The aim here is to find which of 11 crystals with the cubic perovskite structure that contain oxygen has an elastic constant C12 of 116.0 GPa within 2.0 GPa, calculating the elastic constant C12 with PBEsol in Quantum ESPRESSO for one candidate at a time. Previous calculations supply the mean nearest-neighbour distance for all candidates, listed in the table that follows.

```
candidate,mean nearest-neighbour distance (Å)
LaCuO3,2.0692
CaTaO3,2.1570
AgWO3,2.1088
ZrSnO3,2.2348
BaFeO3,2.1065
HfSnO3,2.2224
CuWO3,2.0902
LaAlO3,2.0441
ScInO3,2.1667
TiSnO3,2.1117
AlInO3,1.9908
```

The choice of candidates was guided by a trend seen earlier for crystals with the cubic perovskite structure that contain oxygen: where the mean nearest-neighbour distance is larger, the elastic constant C12 is mostly lower.

For LaAlO3, the first candidate, the calculated elastic constant C12 is 131.6 GPa. To bring the value down, the search moves to a larger mean nearest-neighbour distance and takes CuWO3 (2.0902 Å), which gives 115.7 GPa. The value is close enough to 116.0 GPa to identify this crystal as the one sought, after two runs.